## Which of the crystals that contain cadmium has the wanted bulk modulus

Goal: among 12 crystals that contain cadmium, one with a bulk modulus of 53.7 GPa, within 1.0 GPa. The bulk modulus is calculated per candidate with Stillinger-Weber in LAMMPS 22 Jul 2025. The following table gives the mean nearest-neighbour distance of the candidates, taken from earlier calculations.

| candidate | structure | mean nearest-neighbour distance (Å) |
|---|---|---|
| Cd4HgTe4S | Imm2 | 2.694 |
| Cd3HgTeSeS2 | Amm2 | 2.582 |
| ZnCd3Se4 | P2_1 | 2.538 |
| Cd4HgS5 | I-4 | 2.528 |
| Zn2CdS3 | I-4m2 | 2.382 |
| Zn5CdS6 | P3m1 | 2.348 |
| Zn3Cd4HgTe8 | C2 | 2.697 |
| Cd2Hg2Te3S | Pm | 2.669 |
| Zn2Cd3Se3S2 | Cm | 2.454 |
| Zn3CdS4 | P-43m | 2.376 |
| Zn3CdTeSe2S | Cm | 2.464 |
| Cd8Te4Se3S | P3m1 | 2.641 |

Earlier results for crystals that contain cadmium show that those with a larger mean nearest-neighbour distance mostly have a lower bulk modulus. This guides the choice of the next candidate.

The first candidate is Zn3CdTeSe2S. Its bulk modulus comes out as 69.1 GPa. This is too high, so the next candidate has a larger mean nearest-neighbour distance: Cd3HgTeSeS2, with 2.582 Å. It gives 54.0 GPa. The search ends with this crystal, which meets the target after two runs.